The task is to find, among 10 crystals that contain gallium, a crystal with a formation energy of -0.525 eV/atom give or take 0.030 eV/atom. We work through the candidates one by one, using PET-OMat-S+D3(BJ) in UPET 0.3.1.

For each candidate, the mean nearest-neighbour distance is already known from earlier calculations. The values are collected in the following table.

| candidate | structure | mean nearest-neighbour distance (Å) |
|---|---|---|
| AlGa2N3 | R3 | 1.915 |
| Sr2CaGa3Sn3H3 | R3 | 2.169 |
| GaIn3Se3S | Cm | 2.555 |
| Sr2CaGa3Ge3H3 | R3 | 2.105 |
| GaIn2P3 | I-4m2 | 2.464 |
| AlGa2In2AsP4 | Cm | 2.409 |
| AlGaIn2Te4 | P3m1 | 2.703 |
| Ga2InAs3 | P3m1 | 2.488 |
| Al5Ga3Sb8 | Cm | 2.659 |
| Y2ScGaN4 | R3m | 2.291 |

For crystals that contain gallium, earlier results point to a simple trend: the mean nearest-neighbour distance and the formation energy tend to rise together, so a larger mean nearest-neighbour distance mostly means a higher formation energy. That trend guides our choice.

The first candidate is Sr2CaGa3Sn3H3, and its formation energy comes out at -0.487 eV/atom. That is too high, so next we take a crystal with a smaller mean nearest-neighbour distance: Sr2CaGa3Ge3H3, whose mean nearest-neighbour distance is 2.105 Å. It gives -0.519 eV/atom. With that, this crystal meets the target of -0.525 eV/atom, and no further candidates need checking.